Memo: pressure needed to reach a target mean nearest-neighbour distance for InN (wurtzite)

Question: at which pressure does the mean nearest-neighbour distance of InN (wurtzite) reach 2.1640 Å, within 0.0010 Å? Calculations with TPSS in VASP 6.6.1 are used to answer it. Only the following settings can be checked: 0, 1.5, 3 and 4.5 GPa.

Starting at 0 GPa yields 2.1801 Å. So far the value is too high, and pressure usually brings the atoms closer together. On that basis 3 GPa is next. Outcome: 2.1641 Å. The result meets the target (2.1640 Å) within tolerance. Search complete.